Determination of the pressure that gives Si6GeSn (P-42m) a specified volume per atom

The task is to determine the pressure at which the volume per atom of Si6GeSn (P-42m) reaches 20.24 Å³, within 0.07 Å³. This is addressed by calculations with LDA in GPAW. Only the following settings can be evaluated: 0, 1.5, 3 and 6 GPa.

The search begins at 0 GPa, which gives 21.53 Å³.

At this stage the result is too high. It is known that pressure lowers the volume per atom. The search therefore moves to 1.5 GPa, where the value is 21.16 Å³.

Using a linear estimate from the last two runs, the target lies at about 5.2 GPa. The nearest available setting, 6 GPa, gives 20.23 Å³.

The result is close enough to the target, and the search stops after three runs.